For GeSn3 (P2/m), the share of Sn replaced by Ga is varied until the lattice parameter a comes to 7.59 Å, within 0.01 Å. The calculations use LDA in the unnamed code. Calculations are limited to 0, 4.17, 8.33 and 16.67 %.

The first run, at 0 %, gives 7.68 Å. Because the first run sat at the edge of the range and its value was too high, the search can only move in one direction. 8.33 % is next and yields 7.59 Å. This matches the target within tolerance. Two runs in total.